Searching crystals that contain scandium for a chosen density

The search covers 17 crystals that contain scandium, looking for one with a density of 5.35 g/cm³, within 0.20 g/cm³. Each candidate is calculated separately with PBE in CP2K 2026.2.

We already have the mean atomic mass of each crystal, as listed here.

| candidate | mean atomic mass (u) |
|---|---|
| Sc2BiP (R-3m) | 82.47 |
| ScC (rock salt) | 28.48 |
| ScZrCu2 (Pm) | 65.82 |
| Sc2AlN3 (I4/mmm) | 26.49 |
| Sc2SO2 (I4/mmm) | 30.79 |
| ScAl3N4 (P-43m) | 22.74 |
| YScO3 (R-3c) | 36.37 |
| NaScPd6O8 (Pm-3) | 52.15 |
| Sc2PBr2Cl (Pmmm) | 52.69 |
| Sc3InN4 (Cmmm) | 38.21 |
| Sc2TiGeO7 (Cm) | 29.31 |
| ScZn2Ru (Heusler) | 69.20 |
| Sc3PbB (Pm-3m) | 70.58 |
| La3ScO6 (Cm) | 55.77 |
| ScBi3Se2O4 (Amm2) | 89.38 |
| Lu2YScO6 (R32) | 57.98 |
| LaScAlBiO6 (R3) | 51.58 |

Earlier results for crystals that contain scandium show that those with a higher mean atomic mass mostly have a higher density. This guides the choice of the next candidate.

The search starts with ScZn2Ru, whose density turns out to be 7.36 g/cm³.

Since the result is too high, the search turns to Sc3InN4, whose mean atomic mass is lower at 38.21 u. Its result is 5.32 g/cm³.

This crystal meets the target, and the search stops here.